At which biaxial strain in the (100) plane does ScPb2SbO6 (P4/mmm) attain a band gap of 2.693 eV (tolerance 0.010 eV)? This is addressed with r2SCAN calculations performed in the unnamed code. Calculations are available only at the following settings: 0, +1.2, +2.4 and +3.6 %.

The first run, at 0 %, gives 2.775 eV. With the first result, obtained at the end of the range, exceeding the target, the remaining candidates all lie on one side. +1.2 % follows and yields 2.686 eV. This lies within the tolerance, and the search ends.